## Screening crystals that contain niobium for a target density

The task is to find, among 10 crystals that contain niobium, a crystal whose density is 8.8 g/cm³ within 0.2 g/cm³. Each candidate is calculated in turn with PET-MAD-S 1.6, using UPET. For every candidate the mean atomic mass is known beforehand, as listed here.

| candidate | structure | mean atomic mass (u) |
|---|---|---|
| NaNbH3O | P-1 | 22.5 |
| HfTiNb2O8 | Pm | 45.0 |
| ZrNbCN | P4/mmm | 52.5 |
| TiNb3WC5 | R3m | 57.0 |
| Ta2NbVO10 | Amm2 | 47.6 |
| NbVSiC | R3m | 46.0 |
| Sr3Nb2S7 | C2/m | 56.1 |
| TaNb5Sb6 | Cm | 114.7 |
| NbSe4 | P4/mcc | 81.8 |
| Nb2InC | P6_3/mmc | 78.2 |

Earlier results for crystals that contain niobium show that those with a higher mean atomic mass mostly have a higher density. We use this to guide the choice.

We begin with NbSe4, and its density is found to be 5.9 g/cm³.

The result is below the target. The next candidate should have a higher mean atomic mass, and TaNb5Sb6, at 114.7 u, gives 8.9 g/cm³.

With this result we have found the crystal sought, and the search ends.